Which of the films that contain aluminium has the wanted electron affinity

Which of 12 films that contain aluminium has an electron affinity of 4.434 eV, within 0.040 eV? To find out, we calculate the electron affinity with PBE+D3(BJ) in GPAW 26.7.0 for one candidate after another. The atomic positions and cell shapes were taken from a prior relaxation with PBE.

We already have the band gap of every candidate from earlier calculations. These values are:

```
candidate	crystal structure	film	band gap (eV)
GaAlP2(11-20)	P3m1	7.8 Å	1.8
AlGaO3(100)	C2/m	5.9 Å	3.0
Al2Ga2BiSb2P(11-20)	–	9 Å, P at the surface	0.6
AlGaInAs3(11-20)	P3m1	8.3 Å	1.2
AlGaBiSb(11-20)	–	9 Å, Bi at the surface	0.6
AlInP2(11-20)	R3m	6.1 Å	0.7
Al3AsN2(100)	Imm2	8.2 Å	1.5
AlGa2Sb2As(100)	Imm2	8.6 Å	0.5
Al2PN(11-20)	P3m1	7.0 Å	1.5
AlInO3(001)	C2/m	17.6 Å	0.9
AlGaSbAs(11-20)	P3m1	10.6 Å	1.0
AlGa2SbAs2(11-20)	P3m1	6.3 Å	0.3
```

The choice is guided by what earlier results show for films that contain aluminium: where the band gap is larger, the electron affinity is mostly smaller.

First we calculate Al2PN(11-20), which gives 3.791 eV.

The value lies below the target. The next candidate, AlGaBiSb(11-20), has a smaller band gap of 0.6 eV and yields 3.847 eV.

Too low. Moving to a smaller band gap, the search takes AlGa2SbAs2(11-20), at 0.3 eV, which returns 4.597 eV.

A straight line through the two latest results meets the target at a band gap of about 0.4 eV, so the next candidate is AlGa2Sb2As(100), at 0.5 eV. It yields 4.172 eV.

No candidate was found. Going by the results collected and the rule used to choose candidates, a crystal that meets the target would have a band gap between 0.3 eV and 0.5 eV. None of the candidates still untried falls there. The best result, 4.597 eV, belongs to AlGa2SbAs2(11-20).